Which of 10 crystals of three elements has a band gap of 1.3 eV, to within 0.2 eV? Each candidate is calculated in turn with PBE0 in VASP. The geometries come from an earlier relaxation with PBEsol.

Each candidate's mean atomic mass is available beforehand and is given in the table.

| candidate | mean atomic mass (u) |
|---|---|
| GaIn3Sb4 (P-43m) | 112.65 |
| Ga6AsP5 (P3m1) | 54.01 |
| Cu3AgI4 (P-43m) | 100.76 |
| ZnHgO2 (P3m1) | 74.49 |
| MgTiO3 (R3c) | 24.03 |
| CaZnF4 (Cmmm) | 30.24 |
| TaCu3S4 (P-43m) | 62.48 |
| MgTiO3 (R3m) | 24.03 |
| K3TeH (Pm-3m) | 49.18 |
| SrSnO3 (I4/mcm) | 50.87 |

In earlier results for crystals of three elements, those with a higher mean atomic mass have mostly had a smaller band gap. This trend, which holds for crystals of three elements, is used to guide the choice.

SrSnO3 is tried first and gives 4.2 eV. Since this lies above the target, the next candidate is Cu3AgI4, with a higher mean atomic mass of 100.76 u. It gives 3.2 eV. Too high, so GaIn3Sb4 is chosen next for its higher mean atomic mass of 112.65 u. Its result is 1.2 eV. With this result the crystal sought has been found, and the search ends.